The task is to find, among 13 point defects in crystals that contain gallium, a crystal whose change in volume per atom is 2.314 %, within 0.100 %. Each candidate is calculated in turn with GFN1-xTB as implemented in tblite. As a starting point, the table below gives the distance to the site's neighbours of each candidate, taken from earlier calculations.

| candidate | crystal structure | defect | mean distance to neighbours (Å) |
|---|---|---|---|
| Al4Ga2As5P | P3m1 | Te-doped, cell of 36 atoms | 2.6372 |
| Al3Ga3As4P2 | Cm | 16.7% Hg | 2.6854 |
| Al2Ga3SbAs4 | R3m | P-doped, cell of 30 atoms | 2.4280 |
| Ga3InP4 | R3m | Cd-doped, +3% biaxial strain in the (0001) plane, cell of 32 atoms | 2.6051 |
| GaAl3As4 | Cm | Mg-doped, cell of 32 atoms | 2.5082 |
| Al2GaP3 | Cm | 12.5% Zn | 2.5339 |
| AlGaInAs3 | P3m1 | 12.5% Zn | 2.5650 |
| Al2Ga2SbAs3 | Pmm2 | Se-doped, cell of 32 atoms | 2.5276 |
| GaInAsP | P3m1 | 25% Si | 2.5383 |
| AlGa2As2P | Imm2 | Se-doped, cell of 30 atoms | 2.5647 |
| Al2Ga4SbAs5 | Pm | Bi-doped, cell of 48 atoms | 2.6159 |
| Al2Ga5As6P | R3m | Zn-doped, cell of 42 atoms | 2.5516 |
| Al4GaP5 | Imm2 | Ge-doped, cell of 30 atoms | 2.5159 |

In point defects in crystals that contain gallium, as earlier results show, those with a larger distance to the site's neighbours mostly also have a larger change in volume per atom. The search is directed accordingly.

We start with Al2GaP3 with 12.5% Zn, which gives 0.213 %. This is too low, so a crystal with a larger distance to the site's neighbours comes next: Al3Ga3As4P2 with 16.7% Hg, whose distance to the site's neighbours is 2.6854 Å. It gives 2.257 %. The search thus ends with this crystal, which meets the target within the tolerance.